# Selection among films that contain aluminium by electron affinity

Calculations with PBE in GPAW are carried out on 12 films that contain aluminium, one at a time, to find one with an electron affinity of 4.82 eV, within 0.04 eV.

The following table gives the band gap of each candidate, taken from previous calculations.

\begin{tabular}{lrrr}
\hline
candidate & crystal structure & film & band gap (eV) \\
\hline
Al3Ga2Sb5(010) & Cm & 8.8 Å & 0.77 \\
AlGa4Sb5(100) & Imm2 & 8.8 Å & 0.65 \\
AlGaInAs3(100) & Imm2 & 6.2 Å & 0.30 \\
Al5P4N(100) & Imm2 & 7.5 Å & 1.50 \\
Al4SbAsP2(010) & Cm & 8.1 Å & 1.12 \\
AlIn4SbP4(010) & Cm & 4.2 Å & 1.73 \\
AlAgO2(11-20) & R-3m & 5.8 Å & 1.47 \\
AlGa2SbAs2(010) & Imm2 & 18.8 Å & 0.59 \\
Al3As2P(010) & Imm2 & 12.0 Å & 1.10 \\
AlBiO3(11-20) & R3c & 5.4 Å & 2.44 \\
AlCuTe2(110) & I-42d & 6.5 Å & 0.29 \\
AlGaInP3(11-20) & P3m1 & 8.0 Å & 1.46 \\
\hline
\end{tabular}

In earlier results for films that contain aluminium, those with a larger band gap have mostly shown a smaller electron affinity. The search makes use of this relation when selecting candidates. The search begins with AlGa4Sb5(100). Its electron affinity is calculated to be 3.97 eV. The value lies below the target. The search therefore moves to AlCuTe2(110), whose band gap of 0.29 eV is smaller, and obtains 4.85 eV. This crystal is therefore the one sought, and the search ends after two runs.